Finding the biaxial strain in the (001) plane that sets the mean nearest-neighbour distance of AlIn6Sb3As4 (Imm2)

At which biaxial strain in the (001) plane does the mean nearest-neighbour distance of AlIn6Sb3As4 (Imm2) reach 2.691 Å, within 0.001 Å? Calculations with PBE+D3(BJ) in CP2K answer this. We can run the calculation at -1, -0.5, 0, +0.5 and +1 % only.

The calculation at +0.5 % comes first. It gives 2.687 Å. At this point the value is too low. The next setting follows from a known fact: stretching a crystal usually moves its atoms apart. So we take +1 %. This gives 2.691 Å. This is within the tolerance of the target value. We stop here after two runs.